NaLaSn2O6 (Fm-3m): adjusting pressure to reach a given mean nearest-neighbour distance

I ask at which pressure the mean nearest-neighbour distance of NaLaSn2O6 (Fm-3m) reaches 2.1449 Å, within 0.0020 Å, and answer it with r2SCAN calculations in the unnamed plane-wave code. The available settings are limited to 0, 2.5, 5, 7.5 and 10 GPa. No other settings can be run.

The first run, at 0 GPa, gives 2.1804 Å. I next try 5 GPa, because the current value is too high and pressure usually brings the atoms closer together. The run gives 2.1611 Å. Drawing a straight line through the two latest results, I expect the target at roughly 9.2 GPa. The nearest setting I can use is 10 GPa. It gives 2.1440 Å. This result lies close enough to 2.1449 Å, and the search ends after three runs.

Below, in order of execution, are all the runs covered in this entry.

\begin{tabular}{lr}
\hline
pressure (GPa) & mean nearest-neighbour distance (Å) \\
\hline
0 & 2.1804 \\
5 & 2.1611 \\
10 & 2.1440 \\
\hline
\end{tabular}